## A target bulk modulus among crystals of space group P-62m

Among 15 crystals of space group P-62m, we look for a bulk modulus of 109.21 GPa, within 10.00 GPa. Calculations with PBE in the unnamed plane-wave code handle one candidate at a time.

The formation energy of every candidate is known from previous calculations. Here they are.

\begin{tabular}{lr}
\hline
candidate & formation energy (eV/atom) \\
\hline
MgCuP & -0.440 \\
ZrHf5N6 & -1.644 \\
LiMgP & -0.713 \\
K4GeCS6 & -0.720 \\
Ni6Sn2C & 0.051 \\
Mg3ZnIn2 & -0.037 \\
TaNb5N6 & -1.137 \\
ZrTa2N3 & -1.242 \\
ZrHf2Ta3N6 & -1.335 \\
LaInAu & -0.767 \\
Zr2HfTa3N6 & -1.349 \\
LaMgGa & -0.488 \\
LaInPd & -0.806 \\
AlNi6Sn2 & -0.178 \\
LaInPt & -0.978 \\
\hline
\end{tabular}

Past calculations on crystals of space group P-62m point to a trend. A higher formation energy mostly comes with a lower bulk modulus. This guides the choice of candidates.

The search opens with K4GeCS6. Its bulk modulus is 17.94 GPa.

This is below the target. A candidate with a lower formation energy should help, and TaNb5N6 has one, at -1.137 eV/atom. Its result is 317.19 GPa.

Drawing a straight line through the last two results suggests a formation energy of about -0.847 eV/atom. Next is LaInPd, which comes nearest with -0.806 eV/atom. It returns 73.16 GPa.

The result falls short. We turn to a crystal with a lower formation energy: LaInPt, at -0.978 eV/atom. Its result is 86.14 GPa.

The search ends here without a match. Judging by the results so far and the rule that guided the search, the wanted crystal should have a formation energy between -1.137 eV/atom and -0.978 eV/atom. None of the untried candidates falls in that range. The closest result came from LaInPt, with 86.14 GPa.